Search for the thickness of a film with (100) faces at which TaWSi4 (C2/m) reaches a target mean nearest-neighbour distance

For TaWSi4 (C2/m), the thickness of a film with (100) faces is varied until the mean nearest-neighbour distance comes within 0.003 Å of 2.570 Å, with each setting calculated in UPET at the PET-MAD-S 1.6 level. The available settings are limited to 4, 8, 12 and 16 Å, and no runs are possible at other values.

The first run is made at 8 Å and gives 2.540 Å. This value is below the target. Since the direction of the required change cannot be inferred from a single run, a second run is made at 4 Å, which gives 2.513 Å. The value moved away from the target. The setting is therefore changed in the opposite direction, to 16 Å, where 2.572 Å is obtained. With this result inside the tolerance, the search is complete after three runs.